The question for Ti2Nb3N5 (P-6m2) is at which biaxial strain in the (0001) plane its mean nearest-neighbour distance reaches 2.1862 Å, within 0.0010 Å. I am answering it with MACE-MPA-0 calculations in MACE. I can only run calculations at the following settings: -0.8, 0, +0.8 and +1.6 %.

At +0.8 % I get 2.2012 Å. The value so far was too high. Since stretching a crystal usually moves its atoms apart, I moved to 0 %, on the side this points to, and obtained 2.1937 Å. The linear estimate from the last two runs is about -0.80 %. At -0.8 %, the nearest setting I can use, the result is 2.1864 Å. The run at -0.8 % gives 2.1864 Å, which meets the target. I needed three runs.

I have collected every run mentioned above in the following table, in the order in which I made them.

| strain (%) | mean nearest-neighbour distance (Å) |
|---|---|
| 0.8 | 2.2012 |
| 0 | 2.1937 |
| -0.8 | 2.1864 |